The biaxial strain in the (001) plane that gives Ge2SiN4 (Cc) a chosen density

Here, PBEsol calculations in GPAW locate the biaxial strain in the (001) plane that gives Ge2SiN4 (Cc) a density of 5.13 g/cm³ to within 0.01 g/cm³. Only the settings -1.5, -1, -0.5 and 0 % are available for this search.

The search begins at 0 %, which yields 5.02 g/cm³. So far the result is too low, and stretching a crystal usually lowers its density. The next run therefore uses -0.5 % and yields 5.06 g/cm³. By a linear estimate from the last two runs, the target lies at about -1.38 %. At the nearest setting, -1.5 %, the result is 5.13 g/cm³. This result is close enough to 5.13 g/cm³, and the search ends after three runs.